### Matching a wanted isotopically pure lattice thermal conductivity at 300 K in Li2Se (antifluorite) by changing the strain along [111] under uniaxial stress

For Li2Se (antifluorite), I look for the strain along [111] under uniaxial stress at which the isotopically pure lattice thermal conductivity at 300 K comes to 12.45 W/(m K), within 0.06 W/(m K), using PBEsol in ABINIT. The available runs cover -2, -1, 0, +1 and +2 %, with nothing in between.

The first result, at +1 %, is 11.02 W/(m K). The value lies below the target. To find the direction, I add a run at +2 %, which gives 10.03 W/(m K). From the last two runs, a linear estimate gives about -0.4 %. The nearest available setting is 0 %, and there I get 11.74 W/(m K). A straight line through the last two runs reaches the target at about -0.8 %. The nearest setting available is -1 %, and it gives 12.25 W/(m K). The last step goes the right way but not far enough, so I move on to -2 %. It gives 12.41 W/(m K). This lies within the tolerance, so I stop the search.